A target lattice parameter a of 5.88 Å, with a tolerance of 0.02 Å, is set for InP (zinc blende). The required share of In replaced by Ga is located by calculations with PBEsol in Quantum ESPRESSO. Calculations can be carried out at 0, 25, 50, 75 and 100 % and at no other settings.

At 75 %, a value of 5.55 Å is obtained in the first run. A second run at 25 % is needed, because the first value is too low and one run gives no direction. It yields 5.77 Å. Since the target was approached but not reached, the next run is made further on, at 0 %, giving 5.88 Å. This is within the tolerance, and the search ends after three runs.

All runs described above are listed below in the order in which they were made.

\begin{tabular}{lr}
\hline
share replaced (\%) & a (Å) \\
\hline
75 & 5.55 \\
25 & 5.77 \\
0 & 5.88 \\
\hline
\end{tabular}